# Finding the pressure that gives Ta3AgW4 (Pm) a wanted volume per atom

At which pressure does the volume per atom of Ta3AgW4 (Pm) reach 16.268 Å³, within 0.050 Å³? We answer this with EAM calculations in LAMMPS 22 Jul 2025. The choice is limited to 0, 5, 10 and 15 GPa, the only settings at which runs can be made.

We start at 0 GPa and get 16.983 Å³.

Because pressure lowers the volume per atom, a value that is too high points to 10 GPa. That run gives 16.300 Å³. 16.300 Å³ at 10 GPa meets the target. In total we needed two runs.